## Search for a wanted effective electron mass among crystals of three elements

The goal is an effective electron mass of 0.55 mₑ, within 0.03 mₑ, and the candidates are 12 crystals of three elements. Calculations with PW91 in SIESTA 5.4.2 are done for one candidate at a time. Previous calculations provide the minimum direct gap for all candidates, summarised here.

```
candidate,structure,minimum direct gap (eV)
Mg6ZnSe7,R-3m,1.566
GaInP2,R3m,0.484
CaGa2Se4,I-4,2.272
ScGaSb2,P3m1,0.385
Y2InN3,P-3m1,1.938
Zn4HgS5,R3m,0.923
Li4AgCl5,Immm,3.652
Li2SnF6,P-31m,4.440
Ga4As3P,Cm,0.415
LiBiTe2,R-3m,1.085
Na4AgCl5,Immm,3.130
WGeO5,I4mm,1.840
```

Earlier results for crystals of three elements show that those with a larger minimum direct gap mostly have a larger effective electron mass. This guides the choice of candidates.

We start with LiBiTe2, which gives 0.16 mₑ.

That is too low. A candidate with a larger minimum direct gap is needed, so CaGa2Se4 (2.272 eV) comes next and gives 0.25 mₑ.

This is too low, so the next candidate has a larger minimum direct gap: Na4AgCl5, whose minimum direct gap is 3.130 eV. It gives 0.43 mₑ.

A linear estimate puts the target at a minimum direct gap of about 3.702 eV. Of the remaining crystals, Li4AgCl5 comes closest with 3.652 eV, and its calculation gives 0.56 mₑ.

This crystal meets the requirement, and the search ends here.